The aim is to set the strain along [001] under uniaxial stress so that SiGeSn2 (P-4m2) reaches a mean nearest-neighbour distance of 2.6219 Å, to within 0.0006 Å. Calculations with r2SCAN in GPAW 26.7.0 are used for this. Runs are only possible at 0, +1, +2 and +3 %.

At 0 %, the starting point, the value is 2.6185 Å. So far the value is too low. Since stretching a crystal usually moves its atoms apart, the search moves to +2 %. The result is 2.6261 Å. A straight line through the last two runs reaches the target at about +0.9 %. The nearest setting available is +1 %. It gives 2.6221 Å. That is close enough to 2.6219 Å. The search stops after three runs.